The strain along [11-20] under uniaxial stress at which CaMg2Bi2 (P-3m1) attains a mean nearest-neighbour distance of 3.016 Å, within 0.001 Å, is sought through calculations with SevenNet-0 in SevenNet. The runs are restricted to -4.5, -3, -1.5 and 0 %.

Initially, at -1.5 %, the value is 3.025 Å. It is known that stretching a crystal usually moves its atoms apart. As the value obtained so far is too high, -3 % is chosen next and yields 3.016 Å. As this lies within the tolerance, no further runs are needed. The search took two runs.